### Finding the thickness of a film with (110) faces that gives MnPd (CsCl type) a chosen mean nearest-neighbour distance

The question here is at which thickness of a film with (110) faces the mean nearest-neighbour distance of MnPd (CsCl type) reaches 2.635 Å, within 0.002 Å. We answer it with PBEsol calculations in Quantum ESPRESSO. The settings we can run are 4.3, 8.7, 13 and 17.4 Å, and those are the only ones available to us.

A first run at 4.3 Å gives 2.601 Å.

Starting at the edge of the available settings gave a value below what we want. Nothing lies past that edge, so the search can only continue inward, with 8.7 Å. That run gives 2.618 Å.

We keep going in the same direction, to 13 Å, since the last step didn't reach the target. The result is 2.628 Å.

We moved in the right direction but fell short. The next run is further on, at 17.4 Å, and gives 2.634 Å.

That is within the tolerance of the target, so the search ends here.